# Finding the share of Sb replaced by P that gives GaSb (zinc blende) a chosen lattice parameter a

Our question: at what share of Sb replaced by P does the lattice parameter a of GaSb (zinc blende) reach 5.793 Å, within 0.030 Å? We answer it with LDA calculations in CP2K. Runs are possible at 0, 25, 50, 75 and 100 %, and at no other setting.

Our starting point is 25 %. There the value is 5.894 Å. The result lies above the target. One run gives no direction, so we test 0 %. That gives 6.058 Å.

From a straight line through the last two results, we expect the target near 40 %. The nearest setting on offer is 50 %. There we get 5.730 Å. So the available settings are not fine enough. The target of 5.793 Å falls between the results for 25 % and 50 %, two neighbours, and both miss. The closer result is for 50 %: 5.730 Å. A linear estimate places the target at about 40 %.